Using MACE-MPA-0 in MACE 0.3.16, the maximum zone-centre phonon frequency without LO shift was computed candidate by candidate to find, among 15 crystals with the cubic Laves structure, one at 313.4 cm⁻¹ within 6.0 cm⁻¹.

The mean atomic mass, already known for every candidate, is listed in the following table.

<table>
<tr><th>candidate</th><th>mean atomic mass (u)</th></tr>
<tr><td>CaPt2</td><td>143.41</td></tr>
<tr><td>YIr2</td><td>157.78</td></tr>
<tr><td>CaIr2</td><td>141.51</td></tr>
<tr><td>YAl2</td><td>47.62</td></tr>
<tr><td>YSn2</td><td>108.78</td></tr>
<tr><td>NaBi2</td><td>146.98</td></tr>
<tr><td>LaNi2</td><td>85.43</td></tr>
<tr><td>TaV2</td><td>94.28</td></tr>
<tr><td>CaRh2</td><td>81.97</td></tr>
<tr><td>ZrMo2</td><td>94.37</td></tr>
<tr><td>NaAu2</td><td>138.98</td></tr>
<tr><td>V2W</td><td>95.24</td></tr>
<tr><td>TiNi2</td><td>55.08</td></tr>
<tr><td>TiMo2</td><td>79.92</td></tr>
<tr><td>ZrCr2</td><td>65.07</td></tr>
</table>

For crystals with the cubic Laves structure, earlier results indicated that the maximum zone-centre phonon frequency without LO shift was mostly lower when the mean atomic mass was higher. The choice of candidates followed this trend.

The calculation for TiMo2, the first candidate, yielded 246.2 cm⁻¹. The result fell short of the target, so a candidate with a lower mean atomic mass was calculated next. For YAl2, with 47.62 u, the result was 317.2 cm⁻¹. This value fell within the tolerance, so the crystal was accepted and the search was concluded.